Among 12 crystals of space group Fm-3m, we search for one with a maximum zone-centre phonon frequency without LO shift of 206.9 cm⁻¹, within 20.0 cm⁻¹, calculating each candidate in turn with PBE in GPAW 26.7.0. Below, each candidate appears with its known mean atomic mass.

| candidate | mean atomic mass (u) |
|---|---|
| W3Mo | 162 |
| K2NbBiO6 | 48 |
| Fe3Si | 49 |
| Cs2LiYCl6 | 57 |
| Sr3Cd | 94 |
| Li3Ag | 32 |
| Ba2ZrTiO6 | 51 |
| Rb2NaFeF6 | 36 |
| HgPb2TeO6 | 84 |
| SrSn2PbO6 | 63 |
| Cu3Ir | 96 |
| Cs2LiLuCl6 | 66 |

Earlier results for crystals of space group Fm-3m show that those with a higher mean atomic mass mostly have a lower maximum zone-centre phonon frequency without LO shift. This trend guides the choice of candidates.

First up is Rb2NaFeF6, yielding 490.6 cm⁻¹. Since the value lies above the target, we choose HgPb2TeO6 for its higher mean atomic mass, 84 u. Its result is 697.5 cm⁻¹. HgPb2TeO6 goes the wrong way, which shows that the mean atomic mass alone does not decide the outcome. We carry on. Since the value lies above the target, we choose W3Mo for its higher mean atomic mass, 162 u. Its result is 213.5 cm⁻¹. With that, the search finds its crystal and ends.